For Y2O3 (P-3m1), we search for the pressure at which the maximum zone-centre phonon frequency without LO shift equals 524.07 cm⁻¹ within 2.00 cm⁻¹. All runs use PBE in VASP 6.6.1. Only 0, 2.5, 5 and 10 GPa are available as settings for the runs.

A first run at 0 GPa returns 484.57 cm⁻¹. The run at the extreme setting returns a value below the target. This leaves settings on one side only, and the next candidate there is 5 GPa. It yields 506.25 cm⁻¹. The last two runs, joined by a straight line, reach the target near 9.1 GPa. The run at 10 GPa, the nearest setting, returns 525.27 cm⁻¹. With this run the target 524.07 cm⁻¹ is met within the tolerance. The search is complete after three runs.